## Searching crystals of space group R3m for a wanted minimum direct gap

We have 10 crystals of space group R3m. We want one with a minimum direct gap of 2.690 eV, give or take 0.100 eV. Each candidate is calculated in turn, using r2SCAN in Quantum ESPRESSO. The structures used here were not relaxed with the same method. They had been relaxed with PBE first.

Each candidate's mean atomic mass is known in advance. The table gives it:

```
candidate,mean atomic mass (u)
KNaNb2O6,34
RbClO3,34
KBrO3,33
CdS,72
Y2ZnO4,44
BaTiO3,47
Cu3AuSO,73
NaNbO3,33
Mg2Zn2CdO5,37
NaCu3SO,44
```

Here a rule from crystals of space group R3m helps. As the mean atomic mass goes up, the minimum direct gap mostly goes down in these crystals. We choose accordingly. Candidate one is NaNbO3, with a result of 3.859 eV. Above the target, so the next candidate should have a higher mean atomic mass. Y2ZnO4, at 44 u, gives 2.745 eV. This crystal is the one we were looking for.